**Finding the right effective electron mass among crystals that contain cadmium**

Which of 10 crystals that contain cadmium had an effective electron mass of 0.273 mₑ, within 0.008 mₑ? The effective electron mass was calculated for one candidate at a time with PBEsol in VASP 6.6.1. The band gap of the candidates had been calculated before, and the values appear in the table below.

| candidate | band gap (eV) |
|---|---|
| MgZnCd2S4 (Amm2) | 1.75 |
| Zn2CdS3 (P3m1) | 1.41 |
| RbCdBr3 (P6_3/mmc) | 2.68 |
| Y2CdSe4 (spinel) | 0.49 |
| ZnCd3SeS3 (Imm2) | 0.97 |
| ZnCd3TeS3 (R3m) | 0.72 |
| CdF2 (P6_222) | 3.71 |
| MgScGa3CdO8 (R3m) | 2.39 |
| K4CdAsP (R3m) | 0.74 |
| Mg3Zn3Cd2Se8 (Cmm2) | 1.42 |

For crystals that contain cadmium, earlier results suggested that a larger band gap usually meant a larger effective electron mass, so the search followed that lead. The search began with Y2CdSe4, which gave 0.143 mₑ. With the result too low, the next pick was Zn2CdS3, whose band gap was larger at 1.41 eV. It gave 0.151 mₑ. The result fell short, so a crystal with a larger band gap came next. MgScGa3CdO8, at 2.39 eV, gave 0.268 mₑ. This was the crystal in question, since its value lay within the tolerance of the target.